Runs with CHGNet 0.3.0 in the chgnet package are used to find the biaxial strain in the (0001) plane at which NbCrW2N4 (P3m1) reaches a strain normal to the plane of 1.8 %. A deviation of up to 0.2 % is accepted. Calculations are available only at -2, -1, +1 and +2 %.

The first run is at −1 %. It gives 0.9 %. A result that is too low calls for a change of setting. The change is chosen because a crystal that is stretched in a plane usually gets thinner across it. −2 % is taken next. It yields 1.7 %. The result matches the target of 1.8 % within the tolerance. No further run is needed.